Finding the share of Hf replaced by Zr at which HfTeSe (single layer) has the desired lattice parameter a

The question is at which share of Hf replaced by Zr the lattice parameter a of HfTeSe (single layer) reaches 3.8874 Å, within 0.0010 Å. I answered it with SevenNet-0 calculations in SevenNet. The set of possible settings is fixed: 0, 25, 50, 75 and 100 %.

The first run, at 75 %, gives 3.9065 Å. Too high, and one result says nothing about the direction. The next run, at 50 %, gives 3.9014 Å.

The direction was right, but the step was too small. Going further to 25 % gives 3.8958 Å. The last step went the right way but not far enough, so the next run is at 0 %, further along. It gives 3.8878 Å. That meets the target within the tolerance, and the search ends there.